**Which biaxial strain in the (001) plane gives the target band gap for GeSn3O8 (I-42m)**

Using VASP 6.6.1 with PBE, I looked for the biaxial strain in the (001) plane at which the band gap of GeSn3O8 (I-42m) came to 0.851 eV, allowing a deviation of 0.040 eV. The geometries came from an earlier relaxation with PBEsol. The calculations could only be run at -2.4, -1.2, 0, +1.2 and +2.4 %.

Starting at −2.4 %, I got 1.335 eV. The result from the first run, made at an end setting, was too high. Because no setting existed past that end, the search could only continue in one direction, and −1.2 % gave 1.202 eV. The last two runs, joined by a straight line, pointed to about +2.0 %. The closest setting I could use was +2.4 %, and it gave 0.566 eV. A straight line through the last two runs reached the target at about +0.8 %. The nearest available setting was +1.2 %, which gave 0.828 eV. That matched the target of 0.851 eV within the tolerance, so I stopped.